Here the biaxial strain in the (001) plane is varied until the density of ZrMo5N6 (C2/m) lies within 0.02 g/cm³ of 8.73 g/cm³. Every run uses PBEsol and the program VASP. The calculations can be carried out only at the following settings: -0.8, 0, +0.8 and +1.6 %.

A first calculation at 0 % yields 8.93 g/cm³.

It is known that stretching a crystal usually lowers its density. With the present result too high, that points us towards +1.6 %, and the calculation there gives 8.73 g/cm³.

This lies within the tolerance, so we are finished after two runs.